The task is to find, among 11 crystals of space group Pm, a crystal with a minimum direct gap of 5.89 eV, give or take 0.10 eV. We compute the candidates one by one with PBE0@PBE in GPAW. The structures were relaxed beforehand with PBE. Known values of the mean atomic mass for the candidates:

```
candidate     mean atomic mass (u)
ZrSi2N4                       29.1
Al8As3P5                      37.2
Al2GaInP4                     45.3
Zr3Si3N8                      33.6
Zn4Te2SeS                     78.5
Si2GeN4                       26.4
Zr2As3PS12                    45.7
Al2GaInCd2O8                  42.2
ZnSnF6                        37.3
Ga3InP4                       56.0
Mg3Zn5Se7S                    61.5
```

For crystals of space group Pm, those with a higher mean atomic mass mostly have a smaller minimum direct gap. We use this to choose the next candidate. We calculate Zn4Te2SeS first and get 1.89 eV. Below target. ZrSi2N4 has a lower mean atomic mass, 29.1 u, and gives 4.30 eV. The value is below the target. We move to a lower mean atomic mass and try Si2GeN4 (26.4 u), which gives 5.91 eV. The result meets the target of 5.89 eV, so this is our crystal.